# Biaxial strain in the (001) plane needed for a chosen maximum atomic spin moment in LaFePtGe2 (I-4m2)

Which biaxial strain in the (001) plane brings the maximum atomic spin moment of LaFePtGe2 (I-4m2) to 2.218 μB? We accept results within 0.005 μB. Each run is done with GPAW 26.7.0 at the PBE level. Runs are only possible at -3, -1.5, 0, +1.5 and +3 %.

We start at 0 %. The result is 2.203 μB. We are below the target. With one point the direction is unclear, so the next run is at -1.5 %. It yields 2.183 μB.

A straight line through the last two runs reaches the target at about +1.1 %. The nearest available setting is +1.5 %, which gives 2.229 μB. No setting reaches the target of 2.218 μB. The results for 0 % and +1.5 % lie on either side of it. Neither is within the tolerance. The closest is +1.5 %, with 2.229 μB. A straight line between the two results reaches the target at about +0.9 %.